This search goes through 10 crystals of space group P4/nmm that contain arsenic until one reaches a band gap of 1.01 eV within 0.04 eV. Calculations use PBEsol in Quantum ESPRESSO 7.5, one candidate at a time. The table lists the volume per atom of each candidate, taken from earlier calculations.

<table>
<tr><th>candidate</th><th>volume per atom (Å³)</th></tr>
<tr><td>LiCoAs</td><td>13.79</td></tr>
<tr><td>MgCuAs</td><td>16.62</td></tr>
<tr><td>NaZnAs</td><td>19.97</td></tr>
<tr><td>NaMnAs</td><td>19.14</td></tr>
<tr><td>SrPt2As2</td><td>19.59</td></tr>
<tr><td>BaCdAsF</td><td>22.73</td></tr>
<tr><td>FeAgAs</td><td>14.78</td></tr>
<tr><td>LiBeAs</td><td>14.14</td></tr>
<tr><td>NaMgAs</td><td>22.81</td></tr>
<tr><td>LaNi2As2</td><td>16.64</td></tr>
</table>

Among crystals of space group P4/nmm that contain arsenic, a larger volume per atom has mostly gone with a larger band gap in earlier results. The search uses this to pick candidates.

Starting with NaMnAs, we obtain a band gap of 0.28 eV. That is too low, so a crystal with a larger volume per atom comes next: NaMgAs, with a volume per atom of 22.81 Å³. It gives 0.99 eV. With this result, the sought crystal is found and the search is complete.